## Selecting among elemental crystals by Fermi velocity

Among 12 elemental crystals, one with a Fermi velocity of 13.3 ×10⁵ m/s, within 0.4 ×10⁵ m/s, is sought. Calculations use vdW-DF-cx in SIESTA 5.4.2, one candidate per run.

The table lists the volume per atom of every candidate, taken from earlier calculations.

| candidate | structure | volume per atom (Å³) |
|---|---|---|
| Cd | hcp | 20.99 |
| W | bcc | 15.89 |
| Ru | P6_3/mmc | 13.51 |
| Ta | bcc | 17.80 |
| Ru | hcp | 13.47 |
| Ir | fcc | 14.19 |
| Ag | bcc | 17.15 |
| Pt | fcc | 15.20 |
| Te | Pm-3m | 32.43 |
| Sn | Pm-3m | 28.89 |
| Ta | fcc | 18.37 |
| S | Cmmm | 16.92 |

The choice is guided by earlier results for elemental crystals: where the volume per atom is larger, the Fermi velocity is mostly higher as well.

Te is calculated first and gives 15.7 ×10⁵ m/s.

The value is too high. Sn, whose volume per atom is smaller at 28.89 Å³, gives 13.3 ×10⁵ m/s.

The target is met within the tolerance, and this crystal ends the search.